## Searching crystals of four elements for a chosen mean nearest-neighbour distance

Among 11 crystals of four elements, which one has a mean nearest-neighbour distance of 2.41 Å (within 0.04 Å)? We compute candidates singly with PBE in VASP. Each candidate comes with a known mean atomic mass, listed below.

```
candidate,mean atomic mass (u)
CaZrSO2 (P4/mmm),39.1
Ba2Mn2BiSb3 (I4mm),119.8
ZrAl2PbO6 (I-42m),44.8
MnFe4Ni3Pt2 (P4mm),84.5
CsCaYTe3 (Cmcm),107.4
Ti4Pd3PtSi8 (Pm),58.2
ZrTiInN (P-6m2),67.0
GaB2Sb2As (P3m1),68.3
Ti4SN4O (Cm),29.6
CoPdRu2Si8 (R-3m),49.3
HfTaCN (P4/mmm),96.4
```

Earlier results on crystals of four elements guide the search. In that group, crystals whose mean atomic mass is higher mostly have a larger mean nearest-neighbour distance.

A first calculation for CsCaYTe3 yields 3.16 Å. That is too high, so we take a crystal with a lower mean atomic mass: CoPdRu2Si8, with 49.3 u. It gives 2.39 Å. With this the target 2.41 Å is reached, and this crystal is our answer. The search uses two runs.